This entry tracks a search over strain along [001] under uniaxial stress for AlNiCuRu (P4mm). The target is a volume per atom of 12.081 Å³ within 0.004 Å³, and each run uses PBEsol in VASP 6.6.1. Of all possible settings, only -2, -1, 0, +1 and +2 % can be used in a run.

Run 1, at 0 %, comes out at 12.061 Å³. Current result is too low, and stretching a crystal usually gives it more volume. That points to +1 %, which comes out at 12.082 Å³. That is within tolerance, so the search stops here.